At which share of As replaced by Sb does the lattice parameter b of AlGa3In2As6 (Cm) reach 4.20 Å, within 0.01 Å? We answered this with calculations using MACE-MPA-0+D3(BJ) in MACE 0.3.16. Calculations are available only at 0, 33.3, 50, 83.3 and 100 %, so the answer is limited to these settings.

At 50 %, the starting point, the result is 4.23 Å. Since the value is too high and one run cannot tell which way to go, we checked 100 % as well and found 4.41 Å. That step went the wrong way, so we moved to 33.3 %, on the other side, which gives 4.20 Å. With this the target of 4.20 Å is met within the tolerance, and the search is complete.